Setting the lattice parameter a of AlGaIn2As4 (R3m) by share of As replaced by Sb

The aim is to find the share of As replaced by Sb at which AlGaIn2As4 (R3m) has a lattice parameter a of 7.682 Å to within 0.030 Å, using LDA in VASP. We can carry out calculations at 0, 37.5, 62.5, 75 and 100 %, and at no other settings.

At 0 % the result is 7.142 Å. The opening run used the end setting and fell short. Only one side of the range is left to try, so the next run uses 37.5 %, giving 7.362 Å. Linearly, the target should lie near 92 %. The closest setting available is 100 %, and it gives 7.687 Å. That is within the tolerance of the target, so the search stops here.